**Crystals of the Cu3Au type screened by density**

Starting from 12 crystals of the Cu3Au type, candidates were calculated one by one with optB88-vdW in VASP 6.6.1 to find one with a density of 6.0 g/cm³, within 0.6 g/cm³.

The mean atomic mass of every candidate was already known and is listed below.

```
candidate  mean atomic mass (u)
Hf3Cu                       150
AlPt3                       153
Ti3Cu                        52
ScAl3                        31
Ga3Rh                        78
LuAl3                        64
TaIr3                       189
FeIr3                       158
Zr3Cu                        84
TiIr3                       156
TiAl3                        32
Ni3Si                        51
```

Earlier results for crystals of the Cu3Au type showed that those with a higher mean atomic mass mostly had a higher density. This guided the choice of candidates. TaIr3 was taken as the first candidate. Its density was 20.7 g/cm³. To bring the value down, a lower mean atomic mass was needed. Ti3Cu, with a mean atomic mass of 52 u, came next and gave 5.6 g/cm³. The search ended here, since this crystal was the one being looked for.